Search over biaxial strain in the (001) plane for the target volume per atom of ZrPt3Se8 (P2/m)

This search looks for the biaxial strain in the (001) plane at which the volume per atom of ZrPt3Se8 (P2/m) comes to 21.214 Å³, within 0.010 Å³, using PBE+D3(BJ) in GPAW. The available runs cover -0.8, 0, +0.8 and +1.6 % and no other settings.

Starting at 0 %, the calculation gives 21.301 Å³. The value so far is too high. Since stretching a crystal usually gives it more volume, the search moves to −0.8 %, which gives 21.207 Å³.

The target of 21.214 Å³ is met within the tolerance, so no further run is needed. Between the runs, exactly 21.214 Å³ corresponds to about −0.740 % by interpolation.